Among 14 crystals that contain arsenic, I look for a minimum direct gap of 1.4 eV within 0.1 eV. Each candidate is calculated in turn with PBE+D3 in SIESTA. For the crystal structures, I relied on a prior relaxation performed with PBEsol.

The following table lists the mean atomic mass of all candidates, which is known beforehand.

```
candidate	structure	mean atomic mass (u)
Ba2CaAs2	Cmc2_1	93
Al3In2As5	C2	69
AlAs	zinc blende	51
Ga5SbAs4	Imm2	77
Al3InSb2As2	C2	74
GaAlAs2	P3m1	62
Al2Ga3As5	Cm	64
Ga3AsP2	P3m1	58
AlGaSbAs	Pmm2	73
Ga5AsP4	R3m	55
Al3Ga2SbAs4	R3m	64
In8AsP7	Cm	76
Al2In3As5	Imm2	77
Ga5SbAs4	Cm	77
```

I guide the selection by a trend seen in earlier results for crystals that contain arsenic: a higher mean atomic mass mostly comes with a smaller minimum direct gap.

Al3Ga2SbAs4 is calculated first and gives 0.3 eV. Too low. A crystal with a lower mean atomic mass comes next, namely AlAs at 51 u, which gives 2.1 eV. From a linear estimate based on the last two results, I expect the target near a mean atomic mass of 56 u. The nearest remaining candidate is Ga5AsP4, at 55 u, which yields 1.4 eV. The value agrees with 1.4 eV within the tolerance, so this crystal is the answer to the search.